**Volume per atom across crystals of three elements: finding a suitable candidate**

Among 10 crystals of three elements, we want the one whose volume per atom lies within 0.4 Å³ of 11.5 Å³. We calculate the volume per atom for one candidate at a time with PET-MAD-S 1.6, using UPET 0.3.1. Each candidate's mean atomic mass is known beforehand and appears in the table below.

| candidate | mean atomic mass (u) |
|---|---|
| LiTaO3 (R-3c) | 47.18 |
| V6CN2 (P312) | 38.41 |
| ScAl3N4 (Pm-3m) | 22.74 |
| YSc5N6 (Cmmm) | 33.14 |
| SiSn2Pb (P2_1/m) | 118.18 |
| TaVO5 (Cmcm) | 44.56 |
| CaCuAs (P6_3/mmc) | 59.52 |
| CuAsN2 (C2) | 41.62 |
| TaNbAl6 (C2/m) | 54.47 |
| NbW2Mo (Cmm2) | 139.13 |

We rely on a trend seen earlier for crystals of three elements: where the mean atomic mass is higher, the volume per atom is mostly larger as well. This helps decide which candidate comes next. We start with CaCuAs. It gives 19.9 Å³. Since the value is too high, the next choice is ScAl3N4, whose mean atomic mass of 22.74 u is lower. It yields 9.1 Å³. A straight line through the last two results suggests a mean atomic mass near 30.91 u. YSc5N6, at 33.14 u, is the nearest remaining candidate and yields 11.9 Å³. This crystal meets the target of 11.5 Å³ within the tolerance, so it is the one we were looking for, found after three runs.